Target: formation energy of -2.3967 eV/atom, tolerance 0.0800 eV/atom. Candidates: 8 crystals that contain magnesium. Method: PBE. Program: the unnamed code. Calculations are made one candidate at a time.

Earlier calculations give the following values of volume per atom for the candidates.

| candidate | volume per atom (Å³) |
|---|---|
| Mg3ZnSn2O8 (Pm) | 11.6 |
| MgZnSnO4 (Imma) | 11.8 |
| MgScBiSb (P4/nmm) | 25.5 |
| MgAlInO4 (R3m) | 11.5 |
| MgCu5S6 (Cm) | 18.6 |
| MgZnSeS (P3m1) | 23.4 |
| Mg6Al3GaO12 (Cm) | 11.0 |
| LaMg2In9 (P-3m1) | 26.4 |

The choice is guided by earlier results for crystals that contain magnesium: in these, the formation energy is mostly higher where the volume per atom is larger.

Candidate 1: Mg3ZnSn2O8. Calculated formation energy: -2.0151 eV/atom.

To lower the result, Mg6Al3GaO12 is chosen, whose volume per atom is smaller (11.0 Å³). Its value is -2.5804 eV/atom.

Since the value falls short of the target, the search moves to a larger volume per atom. MgAlInO4, at 11.5 Å³, gives -2.3739 eV/atom.

This is the crystal that was looked for. No further candidates are examined.